At which share of Ag replaced by Cu does the lattice parameter a of AgBr (zinc blende) reach 6.1478 Å, within 0.0300 Å? Calculations with PBEsol in VASP are used to find it. No settings other than 0, 25, 75 and 100 % can be run.

A first calculation at 25 % yields 5.9949 Å. This is below the target. One run does not show which way to go, so a second run is made at 100 %. It gives 5.5891 Å. The last step went in the wrong direction, so the next run is at 0 %, on the other side. It gives 6.1369 Å. This is within the tolerance, and the search ends after three runs.